Which of 10 crystals of three elements has a minimum direct gap of 0.887 eV, to within 0.100 eV? I answer it with RPBE in Quantum ESPRESSO 7.5, one candidate after another. These values use structures that I first relax with PBEsol. The mean atomic mass is known for all candidates, as listed below.

| candidate | structure | mean atomic mass (u) |
|---|---|---|
| PbTiO3 | cubic perovskite | 60.61 |
| TaSbO5 | Pm | 54.67 |
| Si3Ge3N8 | R3 | 29.59 |
| Mg3SbP | P3m1 | 45.13 |
| GaInN2 | P3m1 | 53.14 |
| Si2GeN4 | Pm | 26.40 |
| Si2CN4 | Aea2 | 17.74 |
| Ga3AlAs4 | P-4m2 | 66.98 |
| AlIn4P5 | R3m | 64.11 |
| Sr3ReH7 | P6_3/mmc | 41.47 |

The choice follows a trend from earlier results for crystals of three elements: a higher mean atomic mass mostly comes with a smaller minimum direct gap.

First comes Si2CN4. Its minimum direct gap is 4.476 eV. That is too high, so I take a crystal with a higher mean atomic mass next: PbTiO3, whose mean atomic mass is 60.61 u. It gives 1.659 eV. The value is too high. Next is Ga3AlAs4, with a higher mean atomic mass of 66.98 u, and it gives 0.947 eV. This lies within the tolerance, so the search ends with this crystal after three runs.